Using VASP 6.6.1 at the r2SCAN level, we search for the biaxial strain in the (0001) plane at which Si3Ge3N8 (P31c) attains a minimum direct gap of 3.58 eV, to within 0.06 eV. Runs are available exclusively at 0, +1, +2 and +3 %, and no intermediate settings were examined.

An initial run at +2 % yields 3.70 eV.

The value so far is above the target. To establish the direction of change, a second run is made at +3 %, returning 3.42 eV.

The search terminates without success. The settings +2 % and +3 %, which are neighbours in the available range, bracket 3.58 eV without either meeting the tolerance. Of these, +2 % comes closest, with 3.70 eV, and linear interpolation suggests approximately +2.4 %.